We searched for the share of Ge replaced by P that brings the lattice parameter a of Ge4Sn (C2/m) to 13.729 Å within 0.004 Å, using PET-MAD-S 1.6 in UPET 0.3.1. The calculations are limited to 0, 4.17, 6.25 and 12.5 %.

A first calculation at 12.5 % yields 13.530 Å. With the first run at an extreme setting and its value too low, the search can only continue to one side. 6.25 % gives 13.720 Å. Right direction, too short a step. Going on to 4.17 % gives 13.731 Å. The target, 13.729 Å, is met within tolerance, and the search ends.